Which of 15 crystals of space group P-31m has a band gap of 0.50 eV, within 0.10 eV? The band gap is calculated with PBE in CP2K 2026.2 for one candidate at a time. The calculations use structures relaxed earlier with PBEsol. The table lists the mean atomic mass of each candidate, known beforehand.

| candidate | mean atomic mass (u) |
|---|---|
| CrIn2O6 | 42 |
| W2C | 127 |
| V6PN2 | 41 |
| AlIn5Ag6O12 | 60 |
| Al5InAg6O12 | 45 |
| Mo2N | 69 |
| SrSb2O6 | 47 |
| MnP2O6 | 24 |
| AlInAg2O4 | 53 |
| W2N | 127 |
| CdAs2O6 | 40 |
| SrBi2O6 | 67 |
| MnAs2O6 | 33 |
| Ta2N | 125 |
| Nb2N | 67 |

For crystals of space group P-31m, earlier results indicate that band gaps mostly fall as mean atomic masses rise. Candidates are chosen accordingly.

1. The first candidate is W2C, with a band gap of 0.00 eV.
2. The value is too low. Ta2N, with a lower mean atomic mass of 125 u, comes next and gives 0.00 eV.
3. That is too low. Next comes a crystal with a lower mean atomic mass: Mo2N, at 69 u. It gives 0.00 eV.
4. Below target. AlInAg2O4, whose mean atomic mass is lower at 53 u, gives 0.95 eV.
5. The last two results, joined by a straight line, place the target near a mean atomic mass of 61 u. AlIn5Ag6O12, with 60 u, is closest of those left. Result: 0.48 eV.

With a target of 0.50 eV, this crystal meets the criterion, and no further crystals are needed.